### Finding a set band gap among crystals that contain indium

Search over 13 crystals that contain indium for a band gap of 1.12 eV, within 0.08 eV. Method: r2SCAN. Program: GPAW. One candidate per run. Relaxation of the structures was done earlier, with PBEsol.

The mean atomic mass is known for all candidates and is given here.

```
candidate	mean atomic mass (u)
ScZn2GaIn2O8 (Pm)	43
GaIn2As2P (Imm2)	80
ScInN2 (P-3m1)	47
InAgSe2 (I-42d)	95
InAlN2 (P-4m2)	42
AlGa3In2N6 (Cm)	46
In2AsP (R3m)	84
AlIn3As2P2 (Cm)	73
InAuS2 (P3m1)	94
Ga2InSbAs2 (P3m1)	88
Sc2GaInO6 (Cm)	37
KInP2Te7 (C2)	101
GaInBi2 (P-4m2)	151
```

For crystals that contain indium, earlier results indicate that the band gap is mostly smaller where the mean atomic mass is higher. The search uses this to decide which candidate to try.

1. First candidate: ScZn2GaIn2O8, with 2.12 eV.
2. Too high. Next is a crystal with a higher mean atomic mass, GaIn2As2P at 80 u. Result: 0.51 eV.
3. A straight line through the last two results puts the target at a mean atomic mass of about 66 u. Of the candidates left, AlIn3As2P2 comes nearest, with 73 u. It gives 1.11 eV.

This is the one that was looked for, with the target of 1.12 eV met.